Which of 10 films that contain nitrogen has an ionisation energy of 5.200 eV, within 0.020 eV? The ionisation energy is calculated for one candidate at a time with WC in GPAW 26.7.0. The calculations start from structures that were relaxed earlier with r2SCAN.

Previous calculations have determined the band gap of each candidate. These values are collected in the table below.

| candidate | crystal structure | film | band gap (eV) |
|---|---|---|---|
| GaInAsN(11-20) | P3m1 | 7.5 Å | 0.6 |
| LiSi2N3(110) | Cmc2_1 | 9.2 Å | 3.6 |
| Ga2AsN(11-20) | R3m | 5.4 Å | 0.3 |
| Ga3AsN2(010) | Cmc2_1 | 8.9 Å | 1.2 |
| Al3InN4(010) | Cm | 8.0 Å | 1.6 |
| GaAlN2(100) | Pca2_1 | 13.6 Å | 2.2 |
| Al3AsPN(11-20) | P3m1 | 5.5 Å | 0.7 |
| Ga2PN(11-20) | P3m1 | 3.5 Å | 2.3 |
| Li4HN(001) | I4_1/a | 7.4 Å | 1.0 |
| Hf2N2O(101) | I4/mmm | 11.2 Å | 2.2 |

The choice of candidates is guided by earlier results for films that contain nitrogen: there, a larger band gap mostly comes with a higher ionisation energy. For the first candidate, Ga2AsN(11-20), the calculation gives 4.893 eV. The result is below the target. The search therefore moves to a crystal with a larger band gap, Al3AsPN(11-20) (0.7 eV), which gives 5.239 eV. The last two results, joined by a straight line, meet the target at a band gap of about 0.7 eV. Of the remaining crystals, GaInAsN(11-20) (0.6 eV) is closest. It gives 5.089 eV. At this point the workflow stops. The rule used to choose candidates, together with the results gathered, places the wanted band gap between 0.6 eV and 0.7 eV. None of the candidates not yet computed has a value in that interval, so no further run is started. The nearest result was that of Al3AsPN(11-20), 5.239 eV.